## Picking a crystal by its Fermi velocity among crystals that contain bismuth

The task: find, among 11 crystals that contain bismuth, a crystal whose Fermi velocity is 3.625 ×10⁵ m/s within 0.200 ×10⁵ m/s. We run PBE in Quantum ESPRESSO 7.5, one candidate at a time.

For each candidate, the mean nearest-neighbour distance is already known from earlier calculations, as listed here.

| candidate | mean nearest-neighbour distance (Å) |
|---|---|
| Hg2BiBr (P3m1) | 2.9137 |
| InBi (NiAs type) | 3.1737 |
| CdGeBiN (P3m1) | 2.2092 |
| CaZrBi2 (R-3m) | 3.0718 |
| Mg2Bi (P6/mmm) | 3.1149 |
| BiO2 (fluorite) | 2.3894 |
| ScInBiN (P3m1) | 2.3022 |
| InBBiP (Pmm2) | 2.2530 |
| ScBi (rock salt) | 3.0122 |
| GaBi (P4/mmm) | 3.3320 |
| PtBi2 (CdI2 type) | 2.7940 |

In earlier results for crystals that contain bismuth, the Fermi velocity was mostly higher where the mean nearest-neighbour distance was larger. This tells us which candidate to try next. The first candidate is InBBiP, and its Fermi velocity comes out as 6.657 ×10⁵ m/s. Since that is too high, we choose CdGeBiN, with a smaller mean nearest-neighbour distance of 2.2092 Å, and obtain 3.545 ×10⁵ m/s. With 3.545 ×10⁵ m/s, CdGeBiN is within range of 3.625 ×10⁵ m/s. That took two runs.